The search looks among 10 films that contain beryllium for one with an ionisation energy of 6.9 eV, within 0.1 eV. Candidates are calculated one by one with PBE in GPAW. The crystal structures were relaxed beforehand with PBEsol.

The table lists the band gap of each candidate from earlier calculations.

| candidate | crystal structure | film | band gap (eV) |
|---|---|---|---|
| BeO(110) | P4_2/mnm | 4.9 Å | 5.5 |
| BeCdSeS(11-20) | R3m | 5.8 Å | 2.3 |
| ZnBeS2(11-20) | R3m | 9.0 Å | 2.7 |
| LiBeBO3(010) | P-1 | 4.0 Å | 4.4 |
| Mg2BeSi3N6(110) | – | 10 Å, Be at the surface | 2.8 |
| BeGeAs2(11-20) | P3m1 | 7.6 Å | 0.7 |
| BeSnP2(110) | I-42d | 9.5 Å | 0.5 |
| BeTe(110) | zinc blende | 5.9 Å | 1.1 |
| Mg4Be2Ge3(111) | – | 11 Å, Be at the surface | 0.2 |
| MgBeO2(11-20) | P3m1 | 4.5 Å | 3.3 |

For films that contain beryllium, earlier results link the band gap to the ionisation energy: where the band gap is larger, the ionisation energy is mostly higher. The choice of candidates follows this.

First, ZnBeS2(11-20) is calculated: 6.2 eV.

The target lies above this value, so LiBeBO3(010), at a larger band gap of 4.4 eV, is calculated next: 5.4 eV.

Contrary to the rule, LiBeBO3(010) leads away from the target. The band gap alone does not decide the outcome, and the search continues. Since the value is below the target, BeO(110) is chosen for its larger band gap of 5.5 eV. Its result is 7.0 eV.

BeO(110) meets the target with 7.0 eV, after three runs.